Using VASP 6.6.1 and PBEsol, a series of runs was performed on SrMgSe2 (R-3m) to locate the biaxial strain in the (0001) plane at which its mean nearest-neighbour distance equals 2.826 Å within 0.002 Å. Runs can be carried out at -2.25, -1.5, -0.75 and 0 % and at no other settings.

At 0 %, the initial calculation yields 2.857 Å. So far the value is too high. It is known that stretching a crystal usually moves its atoms apart. The search therefore continues with -0.75 %, and the result is 2.847 Å.

According to a straight line through the last two values, the target should be met at roughly -2.32 %. The run at -2.25 %, the nearest setting available, gives 2.827 Å. The tolerance is satisfied with this run, which concludes the search after three runs.